At which biaxial strain in the (0001) plane does the band gap of SrSb2O6 (P-31m) equal 4.6 eV, within 0.1 eV? The question is answered by GLLB-SC calculations in GPAW 26.7.0. Structural relaxation preceded these calculations and was performed with PBE. Results may be obtained at -1.5, 0, +1.5 and +3 %, but not at intermediate or other settings.

A first calculation at 0 % gives a value of 5.5 eV. This value is too high, and a single run does not show which way to go. A second run is therefore made at -1.5 %, giving 5.9 eV. A straight line through the last two runs reaches the target at about +3.4 %. The nearest available setting, +3 %, gives 4.6 eV. This result lies within the tolerance, and the search ended.

The following table gives all runs in order of execution.

| strain (%) | band gap (eV) |
|---|---|
| 0 | 5.5 |
| -1.5 | 5.9 |
| 3 | 4.6 |